Among 11 crystals that contain indium, the crystal with a formation energy of -2.26 eV/atom, within 0.08 eV/atom, was searched for by calculating candidates individually with SevenNet-0 in SevenNet 0.13.0. Values of volume per atom for each candidate, taken from earlier calculations, are listed below.

```
candidate,volume per atom (Å³)
Sc4Al2GaInN8 (Cmmm),10.9
InH2F (P4/mmm),15.5
AlGaIn2Se6 (P-6m2),25.4
ScInN2 (P3m1),15.3
AlInO3 (Imma),10.3
Ga3InO6 (Pc),10.5
In7As2P3N2 (Cm),23.7
TiInO3 (R3c),11.9
La2TiInO6 (P4/mmm),13.5
Sc2InN3 (Immm),12.0
AlIn5Sb6 (Cm),35.4
```

Among crystals that contain indium, earlier results show that a larger volume per atom generally goes with a higher formation energy. This trend guided the choice of candidates.

The initial candidate was AlGaIn2Se6, whose formation energy came out at -0.50 eV/atom. Since the value was too high, AlInO3 was calculated next, its volume per atom of 10.3 Å³ being smaller. The result was -2.22 eV/atom. This crystal thus satisfies the target of -2.26 eV/atom and concludes the search.